Finding the share of As replaced by Sb at which AlGa3In2As6 (Cm) reaches a chosen longitudinal speed of sound

The task is to find the share of As replaced by Sb at which AlGa3In2As6 (Cm) has a longitudinal speed of sound of 3.91 km/s, to within 0.02 km/s, using calculations with MACE-MPA-0+D3(BJ) in MACE. You are limited to the settings 33.3, 50, 83.3 and 100 %, and no runs can be made at values in between.

We begin with a run at 50 %, which gives 4.10 km/s.
Because the result is too high and a single run says nothing about the direction, we add a run at 83.3 %. The result is 3.96 km/s.
A linear estimate from the last two runs puts the target at roughly 95 %. The nearest setting available is 100 %, which gives 3.91 km/s.
This meets the target of 3.91 km/s within the tolerance, and the search is complete.